## Finding the biaxial strain in the (001) plane that gives Si7Ge5 (Cm) a chosen mean nearest-neighbour distance

The aim is to find the biaxial strain in the (001) plane giving Si7Ge5 (Cm) a mean nearest-neighbour distance of 2.370 Å, accurate to 0.001 Å. Each run is a Tersoff calculation in LAMMPS. The set of possible runs is fixed: -1, -0.5, 0, +0.5 and +1 %.

A first calculation at 0 % yields 2.375 Å. As stretching a crystal usually moves its atoms apart, and the result so far is too high, −0.5 % is tried next. It yields 2.370 Å. That is close enough to the target of 2.370 Å, and the search stops after two runs.